**Finding the share of Hf replaced by Zr that gives HfNiSn (half-Heusler) a target entropy at 298 K**

The target here is an entropy at 298 K of 33.04 J/(K·mol of atoms) for HfNiSn (half-Heusler), accepted within 0.10 J/(K·mol of atoms). Runs at different values of the share of Hf replaced by Zr are calculated with PBEsol in VASP 6.6.1 until one meets it. Calculations are possible at 0, 25, 50, 75 and 100 %. Settings in between these values are not covered.

The search starts at 25 %, where the result is 32.50 J/(K·mol of atoms).

The value so far is too low, but one run gives no direction. A second run at 0 % gives 33.00 J/(K·mol of atoms).

The search is complete after two runs, because this value is within the tolerance.